### Screening lead-doped crystals for a target change in volume per atom

Out of 15 lead-doped crystals, I want one whose change in volume per atom comes to 1.0 % within 0.2 %. The calculations use r2SCAN+rVV10 in the unnamed code, and I do them for one candidate at a time.

For each candidate, the distance to the site's neighbours is known from earlier calculations:

| candidate | crystal structure | defect | mean distance to neighbours (Å) |
|---|---|---|---|
| YAlO3 | Pnma | Pb-doped, cell of 40 atoms | 2.21 |
| In3AgP2Te2 | P-4m2 | Pb-doped, cell of 32 atoms | 2.85 |
| Sn2Sb2Te4S | P-3m1 | Pb-doped, cell of 36 atoms | 3.18 |
| Ba2In2O5 | Ima2 | Pb-doped, cell of 36 atoms | 2.27 |
| SnSb4Te7 | P-3m1 | Pb-doped, cell of 36 atoms | 3.21 |
| Bi3SbTe5Se | Cm | Pb-doped, cell of 40 atoms | 3.18 |
| Mg2InAgTe4 | I-42m | Pb-doped, cell of 40 atoms | 3.00 |
| GaInSb2 | P3m1 | Pb-doped, cell of 36 atoms | 2.91 |
| Y2O3 | Ia-3 | Pb-doped, cell of 40 atoms | 2.36 |
| Ti2Al2Cu2PtIr | P-4m2 | Pb-doped, cell of 32 atoms | 2.79 |
| BaCu2O2 | I4_1/amd | Pb-doped, cell of 30 atoms | 2.43 |
| Zr2NbMoN4 | Pmm2 | Pb-doped, cell of 32 atoms | 2.48 |
| Ca2Ga2O5 | Ima2 | Pb-doped, cell of 36 atoms | 2.24 |
| Al3InAs3P | Pm | Pb-doped, cell of 32 atoms | 2.74 |
| GaAgO2 | Pna2_1 | Pb-doped, cell of 32 atoms | 2.16 |

Earlier results for lead-doped crystals show that those with a larger distance to the site's neighbours mostly have a smaller change in volume per atom. This relation guides the choice among the candidates.

The first candidate is Pb-doped Bi3SbTe5Se, with a change in volume per atom of 0.0 %. Below the target, so next comes Pb-doped Mg2InAgTe4, whose distance to the site's neighbours is smaller at 3.00 Å. It gives 1.0 %. Pb-doped Mg2InAgTe4 reaches 1.0 %, close enough to 1.0 %, and ends the search.